Among 14 crystals of three elements, a crystal with a band gap of 3.935 eV within 0.100 eV is sought. The band gap is calculated for one candidate at a time, with HSE06+D3 in VASP.

For each candidate, the mean nearest-neighbour distance has been obtained in earlier calculations. The values are as follows.

<table>
<tr><th>candidate</th><th>mean nearest-neighbour distance (Å)</th></tr>
<tr><td>TeCO (R3m)</td><td>1.41</td></tr>
<tr><td>NbInF8 (Amm2)</td><td>1.97</td></tr>
<tr><td>InBiS3 (R3m)</td><td>2.65</td></tr>
<tr><td>SiBiTe3 (R-3)</td><td>2.60</td></tr>
<tr><td>H27SeC17 (P-1)</td><td>1.13</td></tr>
<tr><td>Sn4TeS7 (P3m1)</td><td>2.59</td></tr>
<tr><td>WMoSe4 (Amm2)</td><td>2.51</td></tr>
<tr><td>GaHgCl4 (P-1)</td><td>2.24</td></tr>
<tr><td>P4Se3S3 (P2_1)</td><td>2.16</td></tr>
<tr><td>In2TeSe (P3m1)</td><td>2.74</td></tr>
<tr><td>BiSbS4 (Cm)</td><td>2.36</td></tr>
<tr><td>NbBr2O (C2)</td><td>2.21</td></tr>
<tr><td>TeH27C17 (P-1)</td><td>1.13</td></tr>
<tr><td>Al3InSe4 (Cm)</td><td>2.46</td></tr>
</table>

A trend is known from earlier results for crystals of three elements: a larger mean nearest-neighbour distance mostly goes with a smaller band gap. It is applied here to guide the choice.

Calculation of the first candidate, NbBr2O, yields 1.891 eV.

With the result too low, TeCO is calculated next, as its mean nearest-neighbour distance of 1.41 Å is smaller. The value obtained is 3.984 eV.

This is the crystal that was looked for. The search is concluded after two runs.